### Locating the wanted band gap among crystals that contain zinc

Goal: a band gap of 4.39 eV, within 0.10 eV, among 12 crystals that contain zinc. One candidate per run, calculated with PBEsol+U in VASP 6.6.1.

Each candidate's volume per atom, as obtained in earlier calculations, is given here.

```
candidate,structure,volume per atom (Å³)
Mg5ZnO6,C2/m,9.3
ZnCdW2O8,P2,11.7
HgZnTe2,P-4m2,30.9
MgZnCdO3,Cm,12.7
HfZn2SiO6,R3,9.6
ScZnAlO4,R3m,10.6
Ba3ZnP2O,P4/mmm,30.0
ZnO,wurtzite,11.2
LuZn3As2P,P-6m2,24.2
ZnPbS2,P3m1,24.9
ZnSiSbAs,I2_12_12_1,24.1
ZnAl2Se4,I-42m,23.3
```

Earlier results for crystals that contain zinc indicate that those with a larger volume per atom mostly have a smaller band gap, and the search uses this.

1. The search starts with Ba3ZnP2O, whose band gap comes out as 0.41 eV.
2. This is too low, so the next candidate has a smaller volume per atom: HfZn2SiO6, with 9.6 Å³. It gives 4.34 eV.

The crystal therefore meets the target 4.39 eV, which completes the search.